**Finding a crystal with a given band gap among crystals of three elements**

There are 11 crystals of three elements to choose from. The aim is a band gap of 2.8 eV, within 0.1 eV. Candidates are calculated one after the other with PBEsol in CP2K 2026.2. The structures used here were not relaxed with the same method. Their relaxation had been done with r2SCAN+D3(BJ).

The following table gives one known value per candidate, the mean atomic mass.

| candidate | mean atomic mass (u) |
|---|---|
| W4Te3Se5 (Cm) | 126 |
| MgTiO3 (P4mm) | 24 |
| AlPS4 (I222) | 31 |
| Au5HI4 (I4/mmm) | 149 |
| SeCO (R3m) | 36 |
| Au5HCl4 (I4/mmm) | 113 |
| ZnGeO3 (R3m) | 37 |
| H3C4O (P2_1/c) | 8 |
| MgGeO3 (P4mm) | 29 |
| HfPt2S6 (P-31m) | 85 |
| ReWS4 (Cm) | 83 |

Among crystals of three elements, a higher mean atomic mass mostly goes with a smaller band gap. Earlier results show this. We use it to choose the next candidate.

1. AlPS4 is the first candidate. It gives a band gap of 2.3 eV.
2. This result is too low. A crystal with a lower mean atomic mass is tried next. That is H3C4O, with a mean atomic mass of 8 u. It gives 2.8 eV.

The value meets the target of 2.8 eV. The search ends with this crystal.